### The Young's modulus of crystals of four elements: finding a match to a target

One at a time, 9 crystals of four elements are calculated with SevenNet-l3i5 in SevenNet 0.13.0 until one has a Young's modulus of 236.82 GPa, within 8.00 GPa.

Earlier calculations supply the following values of volume per atom:

| candidate | structure | volume per atom (Å³) |
|---|---|---|
| Al3Ga2InP6 | Cm | 21.648 |
| Sc2GaInS6 | R3 | 21.173 |
| Zn2CdHg3S6 | P3m1 | 24.591 |
| Ta2NbV2C5 | Immm | 10.568 |
| CoNi3PdPt3 | P-4m2 | 13.206 |
| SrZrAg2Te4 | Cmm2 | 33.363 |
| TaAlPb2O6 | Amm2 | 12.589 |
| TiSn3Se4S4 | C2/m | 25.373 |
| Ti2SnPb3O9 | Pmm2 | 14.680 |

The choice is guided by earlier results for crystals of four elements: where the volume per atom is larger, values of Young's modulus are mostly lower.

The search starts with TiSn3Se4S4: 41.40 GPa. The value is too low, so CoNi3PdPt3 is tried next for its smaller volume per atom of 13.206 Å³. It gives 213.43 GPa. Through the last two results, a straight line meets the target near a volume per atom of 11.552 Å³. Ta2NbV2C5, with 10.568 Å³, is closest of those left and gives 399.73 GPa. The last two results, joined by a straight line, suggest a volume per atom of about 12.875 Å³. Among the rest, TaAlPb2O6 (12.589 Å³) is nearest. It gives 240.75 GPa. TaAlPb2O6 meets the target with 240.75 GPa, after four runs.